Task: among 13 crystals of space group Amm2 that contain nickel, find one with a density of 7.152 g/cm³ ± 0.200 g/cm³. Each candidate is calculated separately with PBEsol in VASP 6.6.1.

Already available for every candidate is its mean atomic mass:

```
candidate     mean atomic mass (u)
Ni3Ir2RuSi3                  82.87
Fe2Co2NiPt                   80.55
FeNi2W7                     146.01
FeCoNi                       57.82
Ni2AsP                       55.82
MnFe2Ni2Pd3                  75.41
TiNbAl3NiRu4                 68.47
MnFeNi3Pd3                   75.77
Al2Co3Ni                     48.24
NiPd5Si3                     75.01
MnFeCoNi9                    58.16
MnNi                         56.82
Zn3Ni10Si3                   54.21
```

The mean atomic mass serves as a guide here, since earlier results for crystals of space group Amm2 that contain nickel show that a higher mean atomic mass mostly comes with a higher density.

The first candidate is FeCoNi, with a density of 9.028 g/cm³. Too high, so next comes a crystal with a lower mean atomic mass: Al2Co3Ni, at 48.24 u. It gives 7.160 g/cm³. The crystal fits the target 7.152 g/cm³. The search is finished.